**Adjusting strain along [001] under uniaxial stress to reach a target volume per atom for ZrNbCN (P4mm)**

I want the strain along [001] under uniaxial stress that brings the volume per atom of ZrNbCN (P4mm) to 11.899 Å³, within 0.020 Å³, and I find it through PBE calculations in the unnamed code. Calculations can be run at -3, -1.5, 0, +1.5 and +3 %, but not at values in between or beyond these.

I start at 0 %, which gives 11.779 Å³. At this point the result was too low. It is known that stretching a crystal usually gives it more volume, so the next run used +3 % and gave 12.013 Å³. Drawing a straight line through the last two points, I expect the target at about +1.5 %. The run at +1.5 %, the nearest setting, gives 11.899 Å³. With 11.899 Å³ at +1.5 %, the target of 11.899 Å³ is reached within tolerance after three runs.

The table below lists every run described above, in the order I made them.

```
strain (%)  volume per atom (Å³)
0                         11.779
3                         12.013
1.5                       11.899
```